### Finding the number of layers that gives As2Te3 (C2/m) a set electron affinity

This section looks at the electron affinity of As2Te3 (C2/m). We look for the number of layers where it equals 4.268 eV, within 0.010 eV. All runs use PBE+D3(BJ) in the unnamed plane-wave code. Only the following settings are possible for the runs: 1, 2, 3 and 4 layers.

The first run is at 3 layers. It gives 4.209 eV. The value is too low. With only one run, we do not know which direction helps. We try 1 layer next and get 4.056 eV. The last step went the wrong way. So the next run is at 4 layers, on the other side. It gives 4.265 eV. This is within the tolerance of the target, so the search ends.